This search looks for the biaxial strain in the (010) plane that brings the in-plane stress of Si3Ge2SnC2 (Pm) to 4.1 GPa (tolerance 0.5 GPa). Calculations use r2SCAN in GPAW. The available settings are limited to -1.6, -0.8, +0.8 and +1.6 %, and the answer must be sought among these.

Run 1 at −0.8 % gives −2.3 GPa. +0.8 % is the next setting to try, since the current value is too low and more stretching needs more tensile stress. It comes out at 2.2 GPa.

From a straight line through the two latest results, the target should be near +1.48 %. At +1.6 %, the closest option, the result is 4.3 GPa. This falls within the tolerance of the target, and the search ends after three runs.